Our goal: tune the biaxial strain in the (0001) plane until the volume per atom of NbSi6C7 (R3m) comes to 10.86 Å³, to within 0.03 Å³. Each run is a PBE calculation done in the unnamed code. The settings we can run are -1, 0, +1 and +2 %, and those are the only ones available to us.

We begin at 0 %, which gives 11.04 Å³. The value so far is too high. We know that stretching a crystal usually gives it more volume, so the next setting should be on the side this points to. That is -1 %, and it gives 10.86 Å³. Close enough, so no further runs are needed.